Which thickness of a film with (001) faces gives MgTa2O6 (P4_2/mnm) a band gap of 2.529 eV, within 0.020 eV? Runs with LDA in SIESTA 5.4.2 settle it. The crystal structures were relaxed beforehand with PBEsol. Runs are possible only at the following settings: 4.6, 9.2, 13.8 and 18.4 Å.

First run: 18.4 Å, result 2.583 eV. Starting at the extreme setting left a value that is too high. Every remaining setting lies on one side. The next run uses 9.2 Å and gives 2.489 eV. Since the target falls between 9.2 Å and 18.4 Å, a run at 13.8 Å follows. It gives 2.540 eV. This meets the target of 2.529 eV within the tolerance, and the search ends after three runs.